Finding the pressure that gives TaCuAg2Te4 (P-42m) a target static permittivity

The task is to find the pressure that gives TaCuAg2Te4 (P-42m) a static permittivity of 7.4, to within 0.1. The runs use r2SCAN in the unnamed code. Calculations are available only at the following settings: 0, 1.5, 3 and 6 GPa.

The first run, at 1.5 GPa, gives 8.0. This is too high, and one run does not show which way to go. A second run at 6 GPa gives 9.6. The last two runs, joined by a straight line, point to about −0.2 GPa. The run at 0 GPa, the nearest setting, gives 7.5. The result is close enough to the target of 7.4, and the search stops here.